# Which value of the strain along [100] under uniaxial stress gives Hf3Nb3C2N4 (C2/m) the wanted uniaxial stress

This section finds the strain along [100] under uniaxial stress that gives Hf3Nb3C2N4 (C2/m) a uniaxial stress of -3.771 GPa, within 0.400 GPa. All runs used r2SCAN as implemented in VASP. Only -1, -0.5, +0.5 and +1 % are available as settings for the runs.

At -0.5 %, the result is -2.002 GPa. It is known that more stretching needs more tensile stress. The result so far was too high, so the next setting was -1 %. This gave -4.028 GPa.

The search stops here, since the result matches -3.771 GPa within the tolerance. From interpolation between the runs, we estimate that -3.771 GPa is met exactly at about -0.937 %.